# Density across crystals of space group R3: search for a target value

Using VASP with revTPSS, candidates from 9 crystals of space group R3 are calculated one by one until one has a density of 7.1 g/cm³ within 0.1 g/cm³.

Each candidate's mean atomic mass is known in advance and listed below.

| candidate | mean atomic mass (u) |
|---|---|
| Ni4Si3Ge | 49.0 |
| Li2HfTeO6 | 41.6 |
| Li2TiTeO6 | 28.5 |
| Li2ZrTeO6 | 32.9 |
| Li2SnTeO6 | 35.6 |
| YGaIn2O6 | 48.4 |
| ScGaIn2O6 | 44.0 |
| AlGa2InO6 | 37.7 |
| Co4Si3Ge | 49.1 |

Among crystals of space group R3, earlier results show that a higher mean atomic mass mostly goes with a higher density, and the choice follows this. The first candidate is Li2ZrTeO6, and its density comes out as 5.1 g/cm³. Too low. Turning to a higher mean atomic mass, the next candidate is Co4Si3Ge (49.1 u), which gives 7.5 g/cm³. Drawing a straight line through the last two points suggests a mean atomic mass of roughly 46.4 u, so YGaIn2O6 (48.4 u) is next. It gives 6.5 g/cm³. Below target, so the search moves to a higher mean atomic mass: Ni4Si3Ge at 49.0 u gives 7.1 g/cm³. This is the crystal that was looked for. It meets 7.1 g/cm³, and the search needed four runs.